One of 8 crystals of space group P-6m2 is to be found whose effective electron mass is 0.762 mₑ, to within 0.020 mₑ. PBEsol calculations in GPAW treat one candidate at a time.

Earlier calculations give the minimum direct gap of each candidate:

```
candidate,minimum direct gap (eV)
KSr2AsI2,0.98
BaLiBi,0.33
RbSr2AsI2,0.81
CsSr2AsI2,0.59
CaPbO2,1.74
CsSr2AsCl2,0.47
K4PCl,0.54
Sc2TiN2O2,1.39
```

In earlier results for crystals of space group P-6m2, minimum direct gaps and effective electron masses mostly rise together. A larger minimum direct gap thus suggests a larger effective electron mass.

For CsSr2AsI2, the first candidate, the effective electron mass is 0.259 mₑ. The value falls short of the target, so the choice moves to a larger minimum direct gap. CaPbO2 (1.74 eV) gives 1.016 mₑ. A straight line through the last two results puts the target at a minimum direct gap of about 1.35 eV. Of those left, Sc2TiN2O2 (1.39 eV) is nearest and gives 0.732 mₑ. All three runs are done, and none gives the wanted crystal. By the search rule and the results, its minimum direct gap should be between 1.39 eV and 1.74 eV, but no untried candidate falls there. The closest result was 0.732 mₑ, for Sc2TiN2O2.